The target is a band gap of 2.955 eV ± 0.006 eV for Si7GeC8 (P3m1). The required strain along [0001] under uniaxial stress is found from HSE06@PBE runs in GPAW. All crystal structures had been relaxed with PBE prior to these calculations. Calculations are available only at -1.5, -0.75, 0, +0.75 and +1.5 %.

We begin at 0 % and obtain 2.909 eV. The result lies below the target. To find the direction, we calculate at -0.75 % and obtain 2.938 eV. A straight line through the last two runs reaches the target at about -1.19 %. The nearest available setting, -1.5 %, gives 2.953 eV. After three runs, the result at -1.5 %, 2.953 eV, matches the target.

Runs are summarized below in the sequence in which they were carried out.

\begin{tabular}{lr}
\hline
strain (\%) & band gap (eV) \\
\hline
0 & 2.909 \\
-0.75 & 2.938 \\
-1.5 & 2.953 \\
\hline
\end{tabular}